For TiPtGe (half-Heusler), we search for the share of Pt replaced by Ni that brings the density to 9.3 g/cm³ within 0.2 g/cm³. Each run is an HSE06 calculation in the unnamed code. We can run the calculation at 0, 25, 50, 75 and 100 %, and at no other setting.

A first run at 0 % yields 10.1 g/cm³. Because the first run already sat at the end of the range and came out too high, every remaining setting lies on one side of it. We therefore continued with 50 % and obtained 8.5 g/cm³. A straight line through the last two runs reaches the target at about 25 %. The nearest available setting is 25 %, which gives 9.3 g/cm³. The result lies within the tolerance, which completes the search after three runs.

For reference, every run is collected in the following table in the order it was carried out.

| share replaced (%) | density (g/cm³) |
|---|---|
| 0 | 10.1 |
| 50 | 8.5 |
| 25 | 9.3 |